The aim is to find, among 12 crystals that contain chlorine, a crystal whose mean nearest-neighbour distance is within 0.0200 Å of 2.4565 Å. Each candidate is calculated in turn with PBE+D3(BJ) in VASP.

The mean atomic mass of each candidate is already known:

```
candidate    structure  mean atomic mass (u)
Ni2PBr2Cl         Pmm2                    57
CuCl            P4/nmm                    49
S3Cl2           P2_1/c                    33
Hg2AsCl            R3m                   128
AuSbPCl           P3m1                    96
CaClF             P3m1                    32
VSbP2Cl2         P-6m2                    51
NbBr2Cl2            Cm                    65
ZnFeAsCl            Cm                    58
CuCl          P4_2/ncm                    49
Sr3Fe2Cl2O5     I4/mmm                    44
HfCl              R-3m                   107
```

Since earlier results for crystals that contain chlorine show that a higher mean atomic mass mostly goes with a larger mean nearest-neighbour distance, the choice follows this trend.

The search begins with Ni2PBr2Cl, with a mean nearest-neighbour distance of 2.3413 Å. Being too low, the result calls for a higher mean atomic mass. AuSbPCl, with 96 u, gives 2.4611 Å. This is the crystal sought, and the search ends.